Goal: a minimum direct gap of 0.28 eV, within 0.07 eV, among 8 crystals that contain selenium. Method: PBEsol+D3(BJ) in GPAW, applied to one candidate after another.

We already know the mean atomic mass of every candidate. It is listed below:

```
candidate           mean atomic mass (u)
GaSe (P6_3mc)                       74.3
CaZn2SeS2 (P3m1)                    52.3
Mg2SeS (P-4m2)                      39.9
Zn3HgSe4 (P3m1)                     89.1
Mg2Cd4Te5Se (Pmm2)                 101.3
Al4TeSe2S (P3m1)                    53.2
AlHgAsSe (R3m)                      95.4
Li2Ga2TeSe3 (C2)                    64.7
```

For crystals that contain selenium, mean atomic mass and minimum direct gap tend to move in opposite directions. A higher mean atomic mass mostly means a smaller minimum direct gap. This trend steers the search.

1. First candidate: CaZn2SeS2, with a minimum direct gap of 1.69 eV.
2. The result is too high. Zn3HgSe4 has a higher mean atomic mass, namely 89.1 u. It comes out at 0.30 eV.

That crystal meets the target of 0.28 eV. The search ends after two runs.